Finding a wanted mean nearest-neighbour distance among crystals that contain chromium

In this section I look among 11 crystals that contain chromium for one whose mean nearest-neighbour distance is 1.98 Å, to within 0.03 Å. Each candidate was calculated in turn with PET-OMat-S, using UPET.

The table below gives the mean atomic mass of every candidate, which was known before the search began.

| candidate | mean atomic mass (u) |
|---|---|
| CaCrO4 (I4_1/amd) | 26 |
| CrMoN2 (R-3m) | 44 |
| CaCr2S4 (spinel) | 39 |
| VCrO4 (Cmmm) | 28 |
| TiCrN (Cmmm) | 38 |
| CrCoSb4 (P2/m) | 100 |
| CuCrO2 (R-3m) | 37 |
| MnCr3AlGa (P4mm) | 51 |
| HfTiCrN3 (P3m1) | 53 |
| Zr3CrMo4N8 (P3m1) | 51 |
| CrBrCl (P4/nmm) | 56 |

Among crystals that contain chromium, a higher mean atomic mass has mostly gone together with a larger mean nearest-neighbour distance in earlier results, and I let this guide my choice.

A first calculation, for CaCr2S4, gives 2.48 Å. Too high. The next choice is therefore CaCrO4, with a lower mean atomic mass of 26 u. Its result is 1.79 Å. A linear estimate from the last two results places the target near a mean atomic mass of 30 u. The closest remaining candidate is VCrO4 (28 u), which gives 1.91 Å. As the value is too low, I went on to CuCrO2, whose mean atomic mass of 37 u is higher. The calculation gives 1.90 Å. The result for CuCrO2 moved away from the target, contrary to the rule of thumb, so the mean atomic mass is evidently not all that matters. I continue the search nonetheless. As the value is too low, I went on to TiCrN, whose mean atomic mass of 38 u is higher. The calculation gives 1.98 Å. This is the crystal I was looking for, so the search ends here, after five runs.